## Picking out one of the crystals of space group P-4m2 by its basal-plane phonon-limited hole mobility at 300 K

Out of 11 crystals of space group P-4m2, which one has a basal-plane phonon-limited hole mobility at 300 K of 56.8 cm²/(V s) within 9.0 cm²/(V s)? Candidates are calculated one at a time with PBEsol in Quantum ESPRESSO 7.5 to answer this. For the mobility, the bands were fitted to HSE06 in VASP, and the electron–phonon couplings come from a GGA in Quantum ESPRESSO. From earlier calculations, the band gap of each candidate is already known:

```
candidate  band gap (eV)
GaInP2             0.902
AlB3N4             3.122
Mg2TeS             1.593
Zn2TeS             0.874
ZnCdSe2            0.702
TiSi3C4            0.974
MgZnTe2            1.538
Cd2TeS             0.401
GaAl3N4            3.139
ScAlN2             2.077
GaBP2              0.219
```

In earlier results for crystals of space group P-4m2, those with a larger band gap have mostly had a lower basal-plane phonon-limited hole mobility at 300 K, and this guides the choice here.

The first candidate is MgZnTe2, and its basal-plane phonon-limited hole mobility at 300 K comes out at 67.5 cm²/(V s).

Being too high, this calls for a candidate with a band gap that is larger. ScAlN2, at 2.077 eV, gives 29.8 cm²/(V s).

Following a linear estimate based on the last two results, a band gap near 1.691 eV should hit the target. Among the candidates left, Mg2TeS (1.593 eV) is nearest and gives 54.4 cm²/(V s).

This is the one we were after, which ends the search after three runs.